Using LDA in CP2K, I searched for the pressure that brings the mean nearest-neighbour distance of Si4GeC5 (R3m) to 1.857 Å, within 0.001 Å. Runs can be done at 0, 1.5, 3 and 6 GPa and at no other setting.

The first run, at 6 GPa, gave 1.848 Å.

At this point the result was too low. It is known that pressure usually brings the atoms closer together, and that told me which side to search on. The next setting was 1.5 GPa, with a result of 1.862 Å.

The last two runs put the target at about 3.1 GPa on a straight line. At 3 GPa, the nearest available setting, I got 1.857 Å.

Since this lies within the tolerance, no further runs were needed. The search took three runs in total.